# Solution sheet: work function of films that contain tungsten

Which of 10 films that contain tungsten has a work function of 4.10 eV, within 0.03 eV? The work function is calculated for one candidate at a time, with r2SCAN in GPAW.

Each candidate has a known mean nearest-neighbour distance from earlier calculations. See the table.

\begin{tabular}{lrrr}
\hline
candidate & crystal structure & film & mean nearest-neighbour distance (Å) \\
\hline
W2MoSi6(001) & C222 & 13.2 Å & 2.4997 \\
WMo2(0001) & CdI2 type & 13.6 Å & 2.6324 \\
WSi2(0001) & P6\_222 & 6.6 Å & 2.5163 \\
V7W2(111) & – & 8 Å, W at the surface & 2.4674 \\
WMo(010) & Cmme & 8.9 Å & 2.6694 \\
ReW3(010) & Immm & 8.9 Å & 2.6625 \\
WMoSi3Ge(010) & Amm2 & 4.6 Å & 2.5237 \\
VWSi2Ge2(110) & P4/mmm & 9.1 Å & 2.5397 \\
W2Si3Ge(010) & Amm2 & 4.6 Å & 2.5362 \\
NbW(010) & Cmmm & 9.1 Å & 2.7303 \\
\hline
\end{tabular}

Earlier results for films that contain tungsten show that a larger mean nearest-neighbour distance mostly goes with a larger work function. We use this to choose.

The calculation for NbW(010) comes first. It gives a work function of 4.67 eV.

This is too high, so we need a smaller mean nearest-neighbour distance. VWSi2Ge2(110) has 2.5397 Å. Its result is 4.22 eV.

A straight line through the last two results puts the target at a mean nearest-neighbour distance of about 2.4889 Å. Of those left, W2MoSi6(001) comes nearest, with 2.4997 Å. It gives 4.20 eV.

The result is above the target. We pick a crystal with a smaller mean nearest-neighbour distance. This is V7W2(111), at 2.4674 Å. It gives 4.09 eV.

This crystal matches the target. The search ends.